Task: find the strain along [001] under uniaxial stress at which SiGe3O8 (C2/m) has a volume per atom of 9.105 Å³ ± 0.004 Å³, using rev-vdW-DF2 in VASP. Only -2.4, -1.6, -0.8 and 0 % are available as settings for the runs.

A first calculation at 0 % yields 9.133 Å³.

The value so far is too high. Since stretching a crystal usually gives it more volume, the next setting is -0.8 %, which gives 9.107 Å³. That meets the target 9.105 Å³ within the tolerance. Search complete after two runs.